At which pressure does the change in volume per atom of ReTeS (P-6m2) attain -3.9 %, within a tolerance of 0.4 %? This question is addressed by PBE+D3(BJ) calculations in VASP. Runs could be performed exclusively at 2, 4, 6 and 8 GPa, and no intermediate settings were considered.

A first calculation is made at 8 GPa, giving -11.0 %.

A result that is too low at the outermost setting leaves only one direction open. The subsequent run therefore used 4 GPa, for which the value was -6.9 %.

A linear estimate from the last two runs gives about 1.1 GPa. The nearest setting that can be used is 2 GPa, yielding -4.0 %.

The value thus meets the target of -3.9 % within the stated tolerance, and the search ends here after three runs.